# Searching crystals that contain bismuth for a target band gap

The aim here is to find, among 12 crystals that contain bismuth, one with a band gap of 1.31 eV to within 0.10 eV. Each candidate gets its own LDA calculation in VASP 6.6.1, one after the other. Here is the formation energy of every candidate, as found in earlier calculations.

```
candidate              formation energy (eV/atom)
BaBiClO2 (Cmcm)                             −2.29
ScBiSb2Te6 (Pm)                             −0.41
TaPb2BiO6 (Fm-3m)                           −1.91
NbPb2BiO6 (Pmm2)                            −1.93
Bi2SeO2 (I4/mmm)                            −1.22
MnAlBi2O6 (I4/m)                            −2.03
GeBiSbS4 (I-4m2)                            −0.30
TiSn2BiO6 (Fm-3m)                           −1.77
LuPtBi (half-Heusler)                       −1.01
Hf3Ru3BiAsP (P-6)                           −0.67
BiSbS3 (R3m)                                −0.39
LiTi2BiO6 (R3)                              −2.82
```

Earlier results for crystals that contain bismuth show that those with a higher formation energy mostly have a smaller band gap. We use this to guide the choice. We began with Bi2SeO2, whose band gap comes out at 0.48 eV. To bring the value up to the target, we chose a crystal with a lower formation energy, namely TaPb2BiO6 at −1.91 eV/atom. The result is 0.28 eV. For TaPb2BiO6 the result moved away from the target, which shows that the formation energy alone does not settle it. The search continues. Since we fell short, the next candidate is LiTi2BiO6, whose formation energy is lower at −2.82 eV/atom. It comes out at 2.55 eV. The straight line through the last two results reaches the target at a formation energy of about −2.32 eV/atom, so BaBiClO2, with −2.29 eV/atom, is next. It comes out at 3.25 eV. The rule of thumb did not hold for BaBiClO2, whose result is further from the target. Other factors besides the formation energy play a part, so we keep going. To bring the value down to the target, we chose a crystal with a higher formation energy, namely NbPb2BiO6 at −1.93 eV/atom. The result is 1.24 eV. This crystal meets the target of 1.31 eV, which completes the search.